### Search among crystals of space group P3m1 for a given maximum zone-centre phonon frequency without LO shift

A maximum zone-centre phonon frequency without LO shift of 771 cm⁻¹, with a tolerance of 20 cm⁻¹, is to be found among 12 crystals of space group P3m1. Each candidate is calculated separately with MACE-MPA-0 in MACE. Values of mean atomic mass are known in advance for all candidates and are shown below.

```
candidate    mean atomic mass (u)
Sc3In3B2N8                  38.31
Zr5NbC3N3                   52.26
TaNbWP3                     91.77
CdSiSbN                     69.07
ZrNbSi                      70.74
AlGa2BAs2N2                 44.39
Zn2SnS3                     57.61
MgGeN2                      31.24
AlIn2Bi3                   147.26
Zr2Nb4C3N3                  52.68
TaWMoC3                     82.80
NiPdPt                     120.06
```

Among crystals of space group P3m1, maximum zone-centre phonon frequency without LO shift mostly falls as mean atomic mass rises according to earlier results. This trend was used to pick the next candidate.

The search begins with Zn2SnS3. Its maximum zone-centre phonon frequency without LO shift comes out as 312 cm⁻¹.

This is too low, so a crystal with a lower mean atomic mass is taken next: MgGeN2, with a mean atomic mass of 31.24 u. It gives 786 cm⁻¹.

This is therefore the crystal that was being looked for, with the target of 771 cm⁻¹ met within tolerance.